Task for NiO2 (CdI2 type): tune the strain along [0001] under uniaxial stress until the uniaxial stress hits 0.41 GPa, within 0.10 GPa. All runs use HSE06+D3 in VASP. The only settings we can calculate are -3, -1.5, +1.5 and +3 %.

We begin with -3 %, which yields -1.19 GPa.

So far the value is too low, and more stretching needs more tensile stress. This points to -1.5 % as the next setting. It gives -0.55 GPa.

The linear estimate from the last two runs points to +0.8 %. We run at +1.5 %, the closest setting we have, and get 0.38 GPa.

This is within the tolerance, so the search stops here.